### Searching among films that contain silicon for a wanted work function

Here we search 12 films that contain silicon for one with a work function of 4.86 eV, with a tolerance of 0.03 eV. Each step is a PBEsol calculation in GPAW for a single candidate.

The table below lists the mean nearest-neighbour distance of each candidate, taken from earlier calculations.

| candidate | crystal structure | film | mean nearest-neighbour distance (Å) |
|---|---|---|---|
| TiTaSi4(110) | F222 | 4.1 Å | 2.507 |
| TiIrSi2(010) | P2_1/m | 4.0 Å | 2.490 |
| TiSi2(001) | Cmcm | 8.9 Å | 2.469 |
| SiGeC(11-20) | P3m1 | 8.2 Å | 1.967 |
| Si3Ge2C(11-20) | P3m1 | 5.4 Å | 2.156 |
| Ta2Si(101) | I4/mcm | 7.8 Å | 2.567 |
| TiVSi2Ge2(100) | C2 | 6.2 Å | 2.509 |
| ZrTiSiGe(001) | P2_1/m | 13.6 Å | 2.550 |
| IrRuSi4(11-20) | R-3m | 7.7 Å | 2.399 |
| Si2Ge2SnC(100) | Imm2 | 7.2 Å | 2.183 |
| Ta3Si2Ge4(001) | C2 | 6.7 Å | 2.624 |
| TaSi2(0001) | P6_222 | 6.6 Å | 2.591 |

For films that contain silicon, earlier results suggest that a larger mean nearest-neighbour distance usually goes with a smaller work function. This helps us decide which candidate to try. Our first calculation is for TiSi2(001), with a result of 4.53 eV. Too low. The next candidate should have a smaller mean nearest-neighbour distance, so we take IrRuSi4(11-20), at 2.399 Å, and get 4.89 eV. This lies within the tolerance, so the search ends with this crystal.